**A crystal with the wanted minimum direct gap among crystals of space group P6_3mc**

The aim is to find, among 11 crystals of space group P6_3mc, one with a minimum direct gap of 5.962 eV, within 0.200 eV. We calculate the minimum direct gap for one candidate at a time with HSE06 in the unnamed code. All geometries were relaxed with PBE first, and the values here were calculated on those. Here is the mean atomic mass of every candidate, known beforehand:

```
candidate	mean atomic mass (u)
ZnS	48.72
ScGa2N3	37.74
ZrSiC2	35.83
AlGa2N3	34.74
HfSiC2	57.65
MgO	20.15
CdO	64.20
Li6MgO4	11.81
SnC	65.36
AlIn2N3	49.77
ZnO	40.69
```

Since earlier results for crystals of space group P6_3mc show a higher mean atomic mass mostly going with a smaller minimum direct gap, the search follows that pattern when choosing candidates. The search begins with MgO, at 5.060 eV. The result is below the target, so the next candidate should have a lower mean atomic mass. Li6MgO4, with 11.81 u, comes out at 5.918 eV. This crystal is the one we were after, and the search ends.